This search uses PBEsol+DMFT in w2dynamics 1.1.5 on the bands of Quantum ESPRESSO 7.5 to find the pressure at which Mn3Ge (P6_3/mmc) reaches a maximum instantaneous d-shell moment of 2.33 μB within 0.01 μB. Keep in mind that a different method, PBEsol, was used to relax the crystal structures before these calculations were done. The DMFT results are for the paramagnetic state at 600 K. The calculations can only be run at the following settings: 0, 4, 8, 12 and 16 GPa.

A first run at 4 GPa returns 2.37 μB. That is higher than we want. One run alone does not show which way the setting should change, so a second run follows at 12 GPa, giving 2.28 μB.

A linear estimate from the last two runs puts the target at roughly 7.6 GPa. The nearest setting available is 8 GPa, and the run there yields 2.32 μB. This result meets the target within the tolerance, so we stopped the search at this point.